This section determines the share of Ge replaced by Si at which BaGe2 (I4_1/amd) attains a volume per atom of 27.3 Å³, within 0.1 Å³, using PBEsol calculations carried out in GPAW. Calculations are available at 0, 62.5, 87.5 and 100 % and at no other settings.

A first calculation is made at 62.5 % and returns 25.8 Å³. With only one value, and that one below the target, the direction of the next step is not yet known. A run at 87.5 % is therefore added, giving 25.2 Å³. A straight line through the last two runs reaches the target at about 0 %. The nearest available setting is 0 %, which gives 27.3 Å³. That is close enough to the target of 27.3 Å³, so no further run is needed.